The maximum zone-centre phonon frequency without LO shift of crystals of three elements and the selection of a candidate

In this section, 12 crystals of three elements were searched for one with a maximum zone-centre phonon frequency without LO shift of 839 cm⁻¹ to within 20 cm⁻¹. The runs were made one after another with r2SCAN in the unnamed code.

For each candidate, the mean nearest-neighbour distance was available from previous calculations, as the table shows.

| candidate | structure | mean nearest-neighbour distance (Å) |
|---|---|---|
| ZnGa2O4 | spinel | 1.976 |
| ZrVC2 | P-6m2 | 2.134 |
| MgHfF6 | R-3 | 1.980 |
| Al3Sb2As | Imm2 | 2.538 |
| Hf3TiO8 | Immm | 2.015 |
| ScI3O9 | P6_3 | 1.830 |
| TaInO4 | P2/c | 1.962 |
| TaVC2 | R3m | 1.986 |
| In2AsP | R-3m | 2.775 |
| TiTaW2 | Cmm2 | 2.730 |
| LuGaO3 | R-3c | 2.000 |
| MgCd2Se3 | Cc | 2.600 |

For crystals of three elements, earlier work had found that the maximum zone-centre phonon frequency without LO shift tended to be lower when the mean nearest-neighbour distance was larger. This served as a guide in choosing candidates.

The search began with TiTaW2, which gave 220 cm⁻¹. Since the result was too low, the search moved to ScI3O9, a crystal with a smaller mean nearest-neighbour distance of 1.830 Å. Its value was 850 cm⁻¹. The crystal examined last was accordingly the one being looked for.